This search looks for the pressure at which the change in volume per atom of In2SbAs (P-6m2) comes to -4.48 %, within 0.20 %, using PET-MAD-S 1.6 in UPET. Only the settings 1, 2, 3 and 4 GPa are available for runs.

Starting at 4 GPa, the calculation gives -5.83 %. The first run uses a setting at the end of the available range and gives a value that is too low. Only settings on one side remain, so the next run uses 3 GPa, which gives -4.55 %. This lies within the tolerance of the target, so the search ends here.